The aim here is to find the strain along [111] under uniaxial stress at which KH (rock salt) attains a mean nearest-neighbour distance of 2.7988 Å, to within 0.0010 Å. The mean nearest-neighbour distance is computed with PBEsol in Quantum ESPRESSO. It should be kept in mind that the calculations were restricted to -2, -1, 0, +1 and +2 %.

The first run, at 0 %, gives 2.7881 Å.

The current value is too low, and the physics offers a clear guide here: stretching a crystal usually moves its atoms apart. Following this, the search turns to +2 %, where the value is 2.7988 Å.

This meets the target of 2.7988 Å within the tolerance, which concludes the search after two runs.